# Share of P replaced by As needed to reach a target lattice parameter a for MgGeP2 (I-42d)

For MgGeP2 (I-42d), runs with SevenNet-0 in SevenNet search for the share of P replaced by As that brings the lattice parameter a to 5.8618 Å, within 0.0100 Å. At settings other than 0, 25, 50, 75 and 100 %, no runs can be done.

A first calculation at 75 % returns 5.9458 Å.
Since the value is too high and a single run cannot tell the direction, 25 % is tried next, giving 5.8195 Å.
From the last two results, a straight line suggests roughly 42 %. The nearest choice is 50 %, which gives 5.8638 Å.
This falls within the tolerance, so the search for 5.8618 Å ends with three runs.